The task is to identify which of 11 crystals that contain ytterbium has a density of 9.03 g/cm³, within 0.20 g/cm³. The density is calculated for one candidate at a time with PBE in the unnamed code.

The table below lists the known mean atomic mass for each candidate.

| candidate | mean atomic mass (u) |
|---|---|
| Yb2Be2SiS2 (Immm) | 65.2 |
| YbNb2W3 (P6/mmm) | 151.7 |
| YbBi (CsCl type) | 191.0 |
| Yb2OsP6 (Fm-3m) | 80.2 |
| YbOs (CsCl type) | 181.6 |
| Na3YbGeSe (P4mm) | 65.6 |
| YbSi2 (fluorite) | 76.4 |
| Yb2LaAl2 (I4/mmm) | 107.8 |
| YbH3 (Imm2) | 44.0 |
| CaYb2O3 (P-3m1) | 72.4 |
| YbCr2Ge2 (I4/mmm) | 84.5 |

Earlier results for crystals that contain ytterbium show that those with a higher mean atomic mass mostly have a higher density. This guides the choice of the next candidate.

The search begins with YbSi2. Its density is calculated as 5.65 g/cm³. The result lies below the target, so YbNb2W3 is taken next because of its higher mean atomic mass of 151.7 u. It gives 8.93 g/cm³. This crystal meets the target of 9.03 g/cm³ within the tolerance and is the one sought.